## InAs (zinc blende): share of In replaced by Al required for a given shear modulus

For InAs (zinc blende), which share of In replaced by Al gives a shear modulus of 29 GPa within 1 GPa? Calculations with PBEsol in VASP 6.6.1 decide. The admissible settings are 0, 25, 50, 75 and 100 %, and no others.

First result, at 0 %, is 26 GPa. Since the first run already sat at an end of the range and came out too low, every remaining candidate lies on one side of it. Next: 25 %. Result: 29 GPa. The target is 29 GPa, and this result is within the tolerance. Total: two runs.